A target Young's modulus among crystals of space group Pm-3

This section describes a search over 12 crystals of space group Pm-3. The target is a Young's modulus of 314 GPa, with a tolerance of 8 GPa, and each Young's modulus is computed with PET-MAD-S 1.6 in UPET, one candidate at a time. The candidates and their volume per atom, as known from earlier calculations, are these:

\begin{tabular}{lr}
\hline
candidate & volume per atom (Å³) \\
\hline
AlGaMo6 & 15.150 \\
Al7Mo & 15.697 \\
IrW7 & 15.843 \\
AlMo6Ge & 15.129 \\
Nb6BiSb & 18.866 \\
AlPtMo6 & 15.309 \\
Nb6AlAu & 17.674 \\
Nb6SnPb & 18.987 \\
Nb6AlPb & 18.439 \\
Nb6AlIn & 18.181 \\
IrMo7 & 15.545 \\
MgNb6In & 18.757 \\
\hline
\end{tabular}

In crystals of space group Pm-3, as earlier results show, the Young's modulus mostly decreases as the volume per atom becomes larger. This served as our guide in the search. The first candidate is Al7Mo, and its Young's modulus comes out as 160 GPa. To bring the value up, we take AlMo6Ge, which has a smaller volume per atom (15.129 Å³). This gives 307 GPa. This is the crystal we were looking for, so the search ends here.